# Selection from crystals of space group P6/mmm by elastic constant C11

Which of 12 crystals of space group P6/mmm has an elastic constant C11 of 49.58 GPa, within 10.00 GPa? Candidates are calculated one after another with MACE-MPA-0 in MACE.

The table below lists the mean nearest-neighbour distance of every candidate, as obtained in earlier calculations.

```
candidate	mean nearest-neighbour distance (Å)
LuAl5	2.78
FeNiSn2	2.65
In2Ni3Ag	2.64
MgGa6Fe6	2.54
KNi2Hg9	2.87
ScFe5	2.49
KFe2Hg9	2.91
ZrFe6Si6	2.40
ScPt5	2.72
ZrCo6Si6	2.37
ScCo5	2.46
MnB2	1.88
```

For crystals of space group P6/mmm, earlier calculations indicate that the elastic constant C11 is mostly lower where the mean nearest-neighbour distance is larger. Candidates are selected with this in mind.

1. For ScCo5, the first candidate, the elastic constant C11 comes out as 253.47 GPa.
2. This is too high, so a crystal with a larger mean nearest-neighbour distance is taken next: KNi2Hg9, with 2.87 Å. It gives 42.90 GPa.

With two runs made in total, this crystal is identified as the one sought.